The question is which of 10 crystals that contain germanium has a formation energy of −1.733 eV/atom, within 0.050 eV/atom. The formation energy is calculated with PBE+U in VASP 6.6.1, one candidate at a time. The candidates are listed below together with their known mean atomic masses.

```
candidate           mean atomic mass (u)
SrGdAgGe3 (Fddd)                      95
Cs2Fe4GeO9 (C2)                       44
Rb2Mn3Ge5O14 (P1)                     38
NiAg2GeO4 (Pc)                        51
SmEu2Ru2Ge2 (Pbcm)                   115
EuIrGe (Pnma)                        139
CrNi4GeO8 (F-43m)                     35
GdHo2Fe2Ge7 (Amm2)                    92
EuGe2SnP3 (Pmc2_1)                    73
Fe2GeO5 (Cmc2_1)                      33
```

Earlier results for crystals that contain germanium show that those with a higher mean atomic mass mostly have a higher formation energy, and this trend guided the choice.

The first candidate is SrGdAgGe3, whose formation energy comes out as −0.505 eV/atom. The value being too high, the search turns to CrNi4GeO8, which has a lower mean atomic mass (35 u). Its calculated value is −1.611 eV/atom. This is too high, so a crystal with a lower mean atomic mass is taken next: Fe2GeO5, with a mean atomic mass of 33 u. It gives −1.704 eV/atom. Its result meets the target of −1.733 eV/atom within the tolerance, which identifies it as the crystal sought.